# How the density of SnS2 (I-42d) responds to biaxial strain in the (100) plane

At which biaxial strain in the (100) plane does SnS2 (I-42d) have a density of 4.173 g/cm³, to within 0.009 g/cm³? We address this with LDA calculations in GPAW 26.7.0. The set of possible settings was limited to -4.5, -3, -1.5 and 0 %.

We begin at 0 %. The result is 4.055 g/cm³.

The value obtained so far is too low. Since stretching a crystal usually lowers its density, the search moves to -1.5 %. This run gives 4.112 g/cm³.

Fitting a straight line to the last two runs points to about -3.1 %. We take -3 % as the nearest option. The result is 4.174 g/cm³.

The result falls within the tolerance. In total, the search took three runs.